Finding the biaxial strain in the (001) plane for a target volume per atom in CoNi3Si8 (Pmmm)

This search concerns CoNi3Si8 (Pmmm) and its volume per atom. The target is 13.056 Å³, with a tolerance of 0.030 Å³. The setting to vary is the biaxial strain in the (001) plane, and the runs use PBEsol in VASP 6.6.1. The only settings that can be computed are -1.5, -0.75, 0, +0.75 and +1.5 %.

The first setting tried is 0 %. The calculation gives 12.782 Å³. At this point the value is too low. The relevant fact is that stretching a crystal usually gives it more volume. This points to +1.5 % as the next setting. The run gives 13.041 Å³. This is within the tolerance of the target. The search stops here.